### Maximum atomic spin moment of MnFe2Ni3 (Pmmm) as a function of biaxial strain in the (100) plane

For MnFe2Ni3 (Pmmm), the biaxial strain in the (100) plane is sought at which the maximum atomic spin moment equals 2.347 μB, with a tolerance of 0.006 μB. The values are obtained from calculations with PBEsol in VASP 6.6.1. For this purpose, computations are limited to the values -3.6, -2.4, -1.2 and 0 %.

The first run, at 0 %, gives 2.432 μB.

The search began at the edge of the range of settings, where the computed value proved too high. All remaining candidates lie on a single side, and among them -1.2 % is examined next, with a result of 2.380 μB.

Drawing a straight line through the two most recent runs gives an estimate of about -2.0 %. Of the available settings, -2.4 % lies nearest, and the run there gives 2.346 μB.

The result is therefore close enough to the target of 2.347 μB, and the search ends after three runs.